At which biaxial strain in the (010) plane does the density of states near the Fermi level of MnFeNiPt (Pmmm) reach 1.053 states/eV per atom, within 0.009 states/eV per atom? PBE calculations in FLEUR MaX-R8.1 answer this. Structures were relaxed beforehand with PBEsol. You can run the calculation at -1.5, 0, +1.5 and +3 %, but at no other setting.

At 0 %, the first result is 1.094 states/eV per atom. Since one run cannot tell which way lowers the value, the next run is at +1.5 %, giving 1.155 states/eV per atom. The linear estimate from the last two runs is about −1.0 %, so the next run is at −1.5 %, the closest available setting: 1.050 states/eV per atom. The result is close enough to 1.053 states/eV per atom, and the search ends here.